### Tuning Cs2AgBiBr6 (Fm-3m) to a set band gap through the biaxial strain in the plane normal to [001]

For Cs2AgBiBr6 (Fm-3m), the biaxial strain in the plane normal to [001] is changed until the band gap comes to 1.04 eV, within 0.01 eV. Method: PBEsol. Program: the unnamed code. Runs are available only at 0, +0.75, +1.5, +2.25 and +3 %.

At +1.5 %, the first run gives 1.02 eV.

The value is below the target. With one run the direction is not known, so the second run is at +2.25 %. Result: 1.00 eV.

A straight line through the two latest runs meets the target at about +0.75 %. At +0.75 %, the nearest setting, the run gives 1.05 eV.

This meets the target of 1.04 eV. No further runs.